MgZnCd3Te5 (Cm): biaxial strain in the (001) plane required for a given strain normal to the plane

Task: find the biaxial strain in the (001) plane that brings the strain normal to the plane of MgZnCd3Te5 (Cm) to 2.36 % (tolerance 0.20 %). Method: SevenNet-l3i5, program: SevenNet. The calculations are restricted to the settings -2, -1, +1 and +2 %.

Starting at +2 % gives -2.27 %.

The current result is too low. It is known that a crystal that is stretched in a plane usually gets thinner across it. The search therefore moves to -1 %, which yields 1.14 %.

A line through the last two points meets the target at about -2.1 %. The run at -2 %, the nearest setting, yields 2.28 %.

The deviation from the target 2.36 % is within the tolerance. The search ends here.